We screen 12 crystals of space group P6_3/mmc that contain chlorine for a volume per atom of 27.97 Å³, with a tolerance of 0.20 Å³. Each calculation uses PET-OMat-S in UPET and treats a single candidate.

The following table gives the known mean atomic mass for all candidates.

```
candidate  mean atomic mass (u)
CsCuCl3                      61
CsZrCl3                      66
CsNiCl3                      60
CsInCl3                      71
RbFeCl3                      50
MgHCl                        20
CsCoCl3                      60
NaCl                         29
MgCl2                        32
AuCl                        116
CsTiCl3                      57
CsMgCl3                      53
```

Among crystals of space group P6_3/mmc that contain chlorine, those with a higher mean atomic mass mostly have a larger volume per atom, according to earlier results. The search uses this trend.

Our first candidate, CsNiCl3, yields 27.74 Å³.

This falls short of the target. The next candidate has a higher mean atomic mass. We choose CsCuCl3, with 61 u, which yields 27.95 Å³.

CsCuCl3 meets the target with 27.95 Å³. The search took two runs.